We sought the crystal among 8 crystals that contain selenium whose minimum direct gap is 1.073 eV, within 0.020 eV. The minimum direct gap was calculated for one candidate at a time with revTPSS in VASP 6.6.1. Before these calculations, the structures were relaxed with r2SCAN+rVV10, which is a different method.

The following table lists the mean atomic mass, which is known for every candidate.

| candidate | mean atomic mass (u) |
|---|---|
| Mo4Te4Se3S (Pm) | 96.9 |
| Pb4TeSeS2 (Pm) | 137.4 |
| Pb2SeS (P4/nmm) | 131.4 |
| HfPt2SnSe8 (P2/m) | 109.9 |
| Sn4TeSeS2 (Pm) | 93.2 |
| Ge4TeSeS2 (Pm) | 70.2 |
| Ge2SeS (Pmn2_1) | 64.1 |
| Mo4Te4Se3S (Cm) | 96.9 |

The search is guided by a trend seen in earlier results for crystals that contain selenium. In these, a higher mean atomic mass is mostly accompanied by a smaller minimum direct gap.

We started with HfPt2SnSe8, which gave 0.832 eV. With the result below the target, we turned to Sn4TeSeS2, whose mean atomic mass of 93.2 u is lower. It yielded 0.838 eV. The last result fell short of the target. We therefore moved to a lower mean atomic mass and calculated Ge4TeSeS2 (70.2 u), obtaining 0.908 eV. To raise the result, the next candidate needed a lower mean atomic mass. Ge2SeS, with 64.1 u, gave 1.129 eV. The search ended without a match. Given the results so far and the rule that guided the search, the wanted crystal should have a mean atomic mass between 64.1 u and 70.2 u. None of the untried candidates falls within this interval. The closest result was that of Ge2SeS, at 1.129 eV.